Screening crystals of four elements for a given formation energy

The aim is to find, among 13 crystals of four elements, one with a formation energy of −2.9647 eV/atom, within 0.1000 eV/atom. Candidates are calculated one after the other with r2SCAN in the unnamed plane-wave code.

Known values of the mean nearest-neighbour distance, from previous calculations, for all candidates:

```
candidate   structure  mean nearest-neighbour distance (Å)
TiSi2Ge3N8         Pm                               1.7817
HfTi2CN2        P-3m1                               2.1696
K2ZnCdSb2       P-6m2                               3.0550
TaNbCN          P-6m2                               2.2254
AlGa2Sb2As     C222_1                               2.5399
Ta2CrWN2         P4mm                               2.1430
SrTi2SnO6        Amm2                               1.9693
ScAlIn4As6       P3m1                               2.5935
TaW3CN3          P3m1                               2.1678
Fe4CoNi2Pt     P4/mmm                               2.5078
YScAlN3          C2/c                               2.1330
La2SeNF          C2/m                               2.5385
LuYV2O8           I-4                               1.8235
```

Previous results on crystals of four elements indicate that the formation energy is mostly higher when the mean nearest-neighbour distance is larger. This trend directs the search.

The calculation for K2ZnCdSb2 comes first and yields −0.4941 eV/atom. The value is too high. The candidate HfTi2CN2 has a smaller mean nearest-neighbour distance, 2.1696 Å, and its result is −1.6546 eV/atom. This is too high, so the next candidate has a smaller mean nearest-neighbour distance: LuYV2O8, with 1.8235 Å. It gives −3.2535 eV/atom. A straight line through the last two results puts the target at a mean nearest-neighbour distance of about 1.8860 Å. Of the remaining candidates, SrTi2SnO6 comes nearest (1.9693 Å) and gives −2.9426 eV/atom. This crystal is the one sought, and the search stops after four runs.